Here the goal is a band gap of 5.4 eV, to within 0.2 eV, and the candidates are 15 crystals that contain caesium. Using PBEsol in VASP, we calculate them one at a time. We can start from earlier results, which give the following values of formation energy for the candidates.

```
candidate       structure  formation energy (eV/atom)
Cs2ZnS2O6            R-3m                      -1.628
Cs3RbPd2C4             Cm                       0.055
Cs2SnAs2             Ibam                      -0.450
CsGaSe3            P2_1/c                      -0.774
Cs4Sb3Cl3              Cm                      -1.031
Cs2GeF6             P-3m1                      -2.803
CsNaS              P4/nmm                      -1.104
Cs4BrN              P-43m                      -0.188
CsPbI3               Pnma                      -1.208
Cs2RbI3             P-3m1                      -1.672
Cs2NaInF6           Fm-3m                      -2.771
CsLaSi2O6          P4/mmm                      -2.520
Cs3LiIBrCl2        P4/mmm                      -1.672
CsS3F                 R3m                      -0.657
Cs3RbLi2In2I12        R3m                      -1.248
```

For crystals that contain caesium, earlier results show that formation energy and band gap tend to move in opposite directions: a higher formation energy mostly means a smaller band gap. We use this to pick the next candidate.

First up is Cs4Sb3Cl3, and its band gap is 0.0 eV. That is too low, so the next pick has a lower formation energy: Cs2GeF6, at -2.803 eV/atom. It gives 6.1 eV. Drawing a straight line through the last two points suggests a formation energy of roughly -2.600 eV/atom. The nearest remaining candidate is CsLaSi2O6 (-2.520 eV/atom), which gives 1.5 eV. The linear estimate from the last two results is a formation energy of about -2.760 eV/atom. That makes Cs2NaInF6, with -2.771 eV/atom, the nearest remaining match, and it gives 5.5 eV. So this is the crystal we set out to find, and it took four runs to get there.